The target is a band gap of 2.0 eV, within 0.1 eV. The candidates are 10 crystals of space group P2/m. Each is calculated in turn with HSE06 in VASP 6.6.1. Before these calculations, the structures had been relaxed with r2SCAN.

The table below lists the known mean atomic mass of each candidate.

| candidate | mean atomic mass (u) |
|---|---|
| ZrPdTe2S2 | 86.2 |
| Sc2AlInN4 | 36.0 |
| SiGeSn2O8 | 38.8 |
| Y4Sb2AsP | 88.1 |
| Y6ScInN8 | 50.3 |
| Sc2AlIn3N6 | 45.4 |
| Sc2AlGa3N6 | 34.2 |
| Sc4Sb2AsP | 66.2 |
| Al7Co3Ni2Pt2 | 62.4 |
| TaNbSe5 | 95.5 |

Earlier results for crystals of space group P2/m show a pattern. Those with a higher mean atomic mass mostly have a smaller band gap. This guides the choice. First candidate: Y6ScInN8, with a band gap of 1.5 eV. The value falls short of the target. We pick a lower mean atomic mass. SiGeSn2O8 has 38.8 u and yields 3.5 eV. A straight line through the last two results puts the target at a mean atomic mass of about 47.4 u. Among those left, Sc2AlIn3N6 comes nearest, at 45.4 u. It gives 2.0 eV. That is the crystal we wanted. The search took three runs.